**Which pressure brings the lattice parameter a of LaAgSO (P3m1) to a set value?**

You vary the pressure for LaAgSO (P3m1) until its lattice parameter a comes to 4.121 Å within 0.001 Å. The calculations run in the unnamed code with PBEsol. For this task, you pick your runs from 0, 0.5, 1 and 1.5 GPa and from nothing else.

The first run, at 0 GPa, gives 4.135 Å.

So far the result is too high. We know that pressure usually shortens the lattice parameters. This tells us which side to search, and the next run uses 1 GPa, which gives 4.121 Å. With this result the search is complete.